**Adjusting pressure to reach a target change in volume per atom in Co2NiPtSi4 (Pm)**

This search looks for the pressure that brings the change in volume per atom of Co2NiPtSi4 (Pm) to −1.149 % within 0.100 %. All runs use PBEsol in VASP. The available settings are 1.5, 3, 4.5 and 6 GPa, and runs at settings in between are not possible.

The search begins at 1.5 GPa, which gives −0.734 %.

Starting from an end setting gave a result that is too high. The search therefore proceeds in the one direction left open, to 3 GPa, where the result is −1.438 %.

No available setting gives a result within the tolerance. The target −1.149 % falls between the results for 1.5 GPa and 3 GPa, two neighbours, and 3 GPa comes closest at −1.438 %. Interpolating in a straight line gives about 2.4 GPa.